**Tuning the strain normal to the plane of Cd2SeS (Cm) by biaxial strain in the (100) plane**

The strain normal to the plane of Cd2SeS (Cm) is to reach 1.10 %, within 0.10 %, by choice of the biaxial strain in the (100) plane. Runs use PBE in GPAW 26.7.0. The settings open to calculation are -1, -0.5, +0.5 and +1 %, and no others.

Starting at -0.5 % gives 0.57 %. The value so far is too low. Since a crystal that is stretched in a plane usually gets thinner across it, the next run uses -1 %, which gives 1.14 %. This meets the target within the tolerance. The search ends after two runs.